**Worked example: the share of B replaced by In at which BN (zinc blende) reaches a given lattice parameter a**

Here the share of B replaced by In is varied until the lattice parameter a of BN (zinc blende) lies within 0.0700 Å of 3.9743 Å. Every run uses LDA and the program GPAW 26.7.0. Runs are available at 0, 25, 75 and 100 % only, so the answer must be sought among these settings.

At 100 % the calculation gives 4.9292 Å.

The opening run, at an extreme setting, gave too high a value. That leaves settings on a single side. Next is 25 %, with a result of 3.9617 Å.

This meets the target of 3.9743 Å within the tolerance, and the search ends after two runs.

If we interpolate between the calculated points, exactly 3.9743 Å corresponds to about 26.0 %.